Tuning the maximum atomic spin moment of Ta2NbCo8Mo (P3m1) by strain along [0001] under uniaxial stress

At which strain along [0001] under uniaxial stress does the maximum atomic spin moment of Ta2NbCo8Mo (P3m1) reach 1.009 μB, within 0.004 μB? I answer this question with calculations using PBEsol in VASP 6.6.1. Before these calculations, I relaxed the structures with a different method, PBE. Calculations are available only at the following settings: -1.6, -0.8, 0, +0.8 and +1.6 %.

The run at 0 %, with which I began, gives 1.028 μB. As the value is too high and its dependence on the setting is not yet known, I made a second run at +1.6 %. It gives 0.992 μB.

A linear estimate from the last two results places the target near +0.84 %. I therefore ran at +0.8 %, the closest setting available, which gives 1.007 μB. This meets the target of 1.009 μB within the tolerance, which concludes the search.